# Screening crystals of three elements for a target shear modulus

Among 14 crystals of three elements, a crystal is sought whose shear modulus lies within 6 GPa of 97 GPa. The shear modulus is obtained candidate by candidate from PET-OMat-S calculations in UPET.

For each candidate, the volume per atom has been determined in earlier calculations. These values are as follows.

| candidate | volume per atom (Å³) |
|---|---|
| Hf3WO8 (Amm2) | 11.011 |
| NbAl2Co (I-4m2) | 14.643 |
| ScNbGe2 (Amm2) | 18.218 |
| VMoC2 (P3m1) | 9.883 |
| Co3Ni2Pd3 (Pmm2) | 12.651 |
| AlCu2Ir (R3m) | 13.066 |
| YbNiSb (half-Heusler) | 20.588 |
| CrNiB8 (P2/m) | 7.370 |
| HfV3C4 (C2/m) | 9.905 |
| MnFeSb (P-62m) | 15.775 |
| Ni2RuGe6 (P-3m1) | 16.230 |
| Al2GaAs3 (P-3m1) | 19.014 |
| Ga4CdAu (Pmn2_1) | 20.398 |
| Ti2Si3C5 (P3m1) | 11.586 |

For crystals of three elements, a larger volume per atom has mostly been accompanied by a lower shear modulus in earlier results. This relation is used to direct the search.

The first candidate is YbNiSb, whose shear modulus comes out as 61 GPa. The result lies below the target. Accordingly, Al2GaAs3 was selected, whose volume per atom of 19.014 Å³ is smaller. Its calculation yielded 30 GPa. The result for Al2GaAs3 moved away from the target, contrary to the rule of thumb, which indicates that volume per atom is not the only factor. The search continues. As the value is too low, the search moved to a smaller volume per atom, taking AlCu2Ir (13.066 Å³). The outcome was 35 GPa. Since the value falls short of the target, the next candidate was chosen with a smaller volume per atom. This is VMoC2, at 9.883 Å³, and the result was 184 GPa. A linear estimate from the last two results suggests a volume per atom of roughly 11.742 Å³. The closest remaining candidate is Ti2Si3C5, with 11.586 Å³, whose calculation yielded 90 GPa. Joining the last two results by a straight line gives a volume per atom of about 11.459 Å³ for the target. Among those left, Hf3WO8 (11.011 Å³) is nearest, and its result was 101 GPa. This identifies the crystal sought, and no further candidates need to be examined.